At which biaxial strain in the (001) plane does the volume per atom of Ca2TiGeN4 (I-4) come to 14.46 Å³, to within 0.01 Å³? This is answered here by PBE calculations using SIESTA. The available settings are restricted to -3, -2, -1 and 0 %.

The search is begun at 0 %, where 14.33 Å³ is found. At the outermost setting used in the first run, the value came out too low, which leaves only the settings on one side. Of these, -1 % is taken next and gives 14.36 Å³. The change was in the right direction but too small. A run further on, at -2 %, gives 14.41 Å³. A straight line through the last two runs reaches the target at about -3.0 %. The nearest available setting, -3 %, gives 14.46 Å³. The target of 14.46 Å³ is thus reached within the tolerance, and the search ends here.